The aim here is to find the pressure at which the Fermi velocity of TaC (rock salt) reaches 9.66 ×10⁵ m/s within 0.01 ×10⁵ m/s, using PBE calculations in FLEUR. Before these calculations, all structures were relaxed with PBEsol. Runs are available at 0, 2.5, 5 and 7.5 GPa and at no other settings, which means the setting in question can only be one of these.

At 5 GPa, the first value obtained is 9.76 ×10⁵ m/s. As the result is too high and the direction of change is not yet known, the next run is placed at 0 GPa, which yields 9.66 ×10⁵ m/s. This satisfies the tolerance, and the search is complete.